The goal is to find the share of Ni replaced by Co at which the density of states near the Fermi level for InFeNi6 (P4/mmm) comes to 0.837 states/eV per atom, within 0.007 states/eV per atom. I ran PBEsol calculations in VASP at several settings. The calculations can only be done at 0, 4.17, 8.33 and 16.67 %. Any answer has to come from that set.

First run: 16.67 %, giving 0.983 states/eV per atom.

Since the first run used an extreme setting and its value was too high, the search can only move one way from there. The next run, with 8.33 %, gave 0.920 states/eV per atom.

That was a step in the right direction but too small. At 4.17 %, further on, the result is 0.888 states/eV per atom.

The value moved towards the target without reaching it, so 0 %, further along, is next. It comes out at 0.839 states/eV per atom.

That sits within the tolerance of the target, so no further runs are needed. Total: four runs.